Finding the wanted ionisation energy among films with (001) faces

I search 12 films with (001) faces for an ionisation energy of 5.15 eV, within 0.20 eV. Each candidate gets its own PBEsol calculation in VASP 6.6.1. From earlier calculations, the candidates have the following values of band gap.

\begin{tabular}{lrrr}
\hline
candidate & crystal structure & film & band gap (eV) \\
\hline
RbReO4(001) & I4\_1/a & 6.5 Å & 4.305 \\
NaVO3(001) & C2/c & 11.1 Å & 2.946 \\
MgZnO2(001) & I4\_1/amd & 8.5 Å & 1.347 \\
Cs3HF2(001) & Immm & 19.2 Å & 2.209 \\
HfTiO4(001) & P2/c & 10.1 Å & 2.190 \\
Na3AsS4(001) & I-43m & 14.0 Å & 1.649 \\
K2MnF4(001) & I4/mmm & 6.6 Å & 0.916 \\
CdSnO3(001) & Pnma & 11.0 Å & 0.743 \\
NbGaO4(001) & P2/c & 7.4 Å & 2.588 \\
Cs2Te(001) & Pnma & 5.7 Å & 1.473 \\
SiGe(001) & C2/c & 5.6 Å, H-capped & 2.057 \\
ScAlN2(001) & I4\_1/amd & 4.2 Å & 1.084 \\
\hline
\end{tabular}

For films with (001) faces, earlier results show the band gap and the ionisation energy mostly rising together. I use this to pick the next candidate. The first candidate is K2MnF4(001), with an ionisation energy of 2.02 eV. That is too low, so I take a crystal with a larger band gap next: NbGaO4(001), whose band gap is 2.588 eV. It gives 6.77 eV. A straight line through the last two results puts the target at a band gap of about 2.018 eV. Of the crystals left, SiGe(001) comes nearest (2.057 eV), and it gives 5.26 eV. This lies within the tolerance, so the search ends with this crystal after three runs.